The goal is a surface energy of 0.65 J/m², within 0.05 J/m², among 9 films with (001) faces. Each candidate is calculated in turn, using r2SCAN+D4 in the unnamed plane-wave code. Below, each candidate is listed with its mean nearest-neighbour distance from earlier calculations.

| candidate | crystal structure | film | mean nearest-neighbour distance (Å) |
|---|---|---|---|
| Al(001) | fcc | 10.0 Å | 2.8117 |
| LaSb(001) | rock salt | 9.8 Å | 3.2266 |
| ZnSb2(001) | Pa-3 | 16.4 Å | 2.7028 |
| Th2CeO6(001) | Immm | 5.8 Å | 2.3258 |
| SrSi2(001) | P4_332 | 8.1 Å | 2.5937 |
| Sr2NF(001) | Fd-3m | 5.3 Å | 2.4819 |
| In(001) | fcc | 9.2 Å | 3.3074 |
| Al2Ga2SiO8(001) | C2/m | 22.4 Å | 1.7714 |
| Sr3SiO(001) | Pnma | 3.5 Å | 2.5733 |

For films with (001) faces, earlier results mostly pair a larger mean nearest-neighbour distance with a lower surface energy. Candidates are picked with this in mind.

The first candidate is Al(001), with a surface energy of 1.20 J/m². With the result too high, we turn to In(001), which has a larger mean nearest-neighbour distance (3.3074 Å). Result: 0.46 J/m². A linear estimate based on the last two results gives a mean nearest-neighbour distance of about 3.1801 Å. Of the remaining crystals, LaSb(001) is closest at 3.2266 Å, and its result is 0.62 J/m². That matches the target of 0.65 J/m², and the search among crystals stops here.